## Biaxial strain in the (001) plane required for a target basal-plane Drude plasma energy in ScAs (rock salt)

At which biaxial strain in the (001) plane does the basal-plane Drude plasma energy of ScAs (rock salt) come to 3.012 eV, to within 0.020 eV? Calculations with PBEsol in the unnamed code are used to find out. Calculations are available only at the following settings: -2, -1, +1 and +2 %.

The search starts at −2 %, with a result of 3.331 eV. Because the first run was made at an end setting and gave a value above the target, the search can continue on one side only. The next run uses +1 % and gives 3.018 eV. This is within the tolerance, and the search ends.